For GaCuAsCl (I2_12_12_1), the pressure is sought that gives a minimum direct gap of 0.543 eV, with a tolerance of 0.020 eV. All runs use PBE in GPAW. The available settings are limited to 0, 2, 4 and 8 GPa, and each run uses one of these.

The first run is made at 0 GPa and gives 0.340 eV. Since the result at the extreme setting was already too low, the search continues on the one remaining side with 4 GPa, which gives 0.533 eV. This meets the target of 0.543 eV within the tolerance, and the search stops here.